Adjustment of share of Pb replaced by Cd to reach a specified lattice parameter a for Pb2SeS (P4/mmm)

The share of Pb replaced by Cd required for the lattice parameter a of Pb2SeS (P4/mmm) to reach 4.142 Å, within a tolerance of 0.010 Å, is located by a series of PBEsol runs in VASP 6.6.1. The search was confined to the discrete settings 0, 25, 50, 75 and 100 %.

A value of 3.907 Å results from the initial calculation at 100 %. The value from the first run at an extreme setting was found to be too low, which left settings on one side only. 50 % was taken next and gave 4.145 Å. With this value, the target of 4.142 Å is reached within the tolerance after two runs, and the search was stopped.